The task is to find a crystal with a minimum direct gap of 0.604 eV, within 0.040 eV. There are 13 crystals of space group Imm2 that contain phosphorus to choose from. We calculate them one by one with LDA in GPAW 26.7.0. The structures used here come from an earlier relaxation with r2SCAN. The table gives the known mean atomic mass of each candidate.

| candidate | mean atomic mass (u) |
|---|---|
| Ga3AsP2 | 58 |
| P3N5 | 20 |
| Al2GaAsP2 | 43 |
| AlIn2SbP2 | 73 |
| Al2GaP2N | 33 |
| Al2GaSbP2 | 51 |
| Ga5As4P | 68 |
| Ga2BAs2P | 55 |
| GaIn2P3 | 65 |
| Ga5As3P2 | 64 |
| Al3AsP2 | 36 |
| AlGa2AsP2 | 51 |
| AlGa2As2P | 58 |

We choose the next candidate with a rule from earlier results. For crystals of space group Imm2 that contain phosphorus, the minimum direct gap is mostly smaller when the mean atomic mass is higher.

1. Our first choice is Ga5As4P. The calculated minimum direct gap is 0.546 eV.
2. Too low. We need a lower mean atomic mass, so we take GaIn2P3 (65 u). It gives 0.625 eV.

The result is close enough to 0.604 eV, and the search stops here.